Search over pressure for a wanted density of Bi3Se4 (R-3m)

What pressure brings the density of Bi3Se4 (R-3m) to 7.70 g/cm³, within 0.02 g/cm³? This was settled by calculations with r2SCAN+D3(BJ), using VASP 6.6.1. Only 0, 0.5, 1, 1.5 and 2 GPa are available as settings for these runs.

The first run, at 1.5 GPa, gave 8.01 g/cm³. So far the value is too high. The next setting, 1 GPa, was picked on the side indicated by the fact that pressure raises the density, and it gave 7.91 g/cm³.

From a straight line through the last two runs, the target is expected at about -0.05 GPa. The closest available setting is 0 GPa, and it gave 7.69 g/cm³. The target of 7.70 g/cm³ is met within the tolerance, so no further runs were needed.